# Solution sheet: pressure and the maximum zone-centre phonon frequency without LO shift of MgNiBi (half-Heusler)

The target is a maximum zone-centre phonon frequency without LO shift of 243.3 cm⁻¹ for MgNiBi (half-Heusler), within 0.8 cm⁻¹. The setting to vary is the pressure. Each run uses r2SCAN in VASP. We can run the calculation at 0, 1, 2 and 3 GPa only.

Start at 2 GPa. The result is 237.8 cm⁻¹. The result is too low. To find which way to go, the next run is at 3 GPa. It gives 242.8 cm⁻¹. The value lies within the tolerance, so we stop.